The question is at which share of Pb replaced by Al the bulk modulus of Pb (fcc) reaches 39.80 GPa, within 0.50 GPa. I answer it with PBE calculations in Quantum ESPRESSO. The protocol allows runs at 0, 25, 75 and 100 % and at no other settings.

Run 1 is at 100 %. It gives 76.65 GPa. The first run, at the extreme end of the available settings, gave a result that was too high, so only the settings on one side of it remain. I continue with 75 %, which gives 49.89 GPa. The direction was right, but the step too short. At 25 %, further on, the result is 40.78 GPa. The value moved toward the target without reaching it, so I continue to 0 %. It gives 39.59 GPa. The result lies within the tolerance. I end the search after four runs. Interpolating the results, exactly 39.80 GPa corresponds to about 4.4 %.